Search among crystals that contain lead for a given volume per atom

Which of 8 crystals that contain lead had a volume per atom of 12.20 Å³, to within 0.70 Å³, was determined by calculating one candidate at a time with r2SCAN+rVV10 in the unnamed plane-wave code. Each candidate was listed with its mean atomic mass, which was known beforehand.

```
candidate           mean atomic mass (u)
Zr3SnPb2O9 (P-3m1)                  63.4
ScPbAsI2 (P-6m2)                   116.2
HgSnPb4Se6 (P-3m1)                 135.2
GePb6C5 (P3m1)                     114.7
HgSnPb4S6 (P-3m1)                  111.7
ZrHfPb2O6 (P4/mmm)                  78.0
HgSnPb4Te6 (P-3m1)                 159.5
Ba2Ti3PbO9 (P-3m1)                  51.3
```

Earlier results for crystals that contain lead had shown that those with a higher mean atomic mass mostly had a larger volume per atom. This guided the choice of candidates.

1. First, HgSnPb4Te6 was calculated, giving 32.58 Å³.
2. Since the value was above the target, the search moved to a lower mean atomic mass with ZrHfPb2O6, at 78.0 u, which gave 14.13 Å³.
3. The linear estimate from the last two results pointed to a mean atomic mass of about 69.5 u, and Zr3SnPb2O9, whose mean atomic mass was 63.4 u, came closest of the remaining crystals. It gave 14.35 Å³.
4. The result for Zr3SnPb2O9 moved away from the target, against the rule of thumb, so the mean atomic mass was not all that counted. The search went on. A result that high called for a lower mean atomic mass. The next candidate, Ba2Ti3PbO9, with a mean atomic mass of 51.3 u, gave 12.45 Å³.

The result matched the target of 12.20 Å³ within the tolerance, so this crystal was the one sought.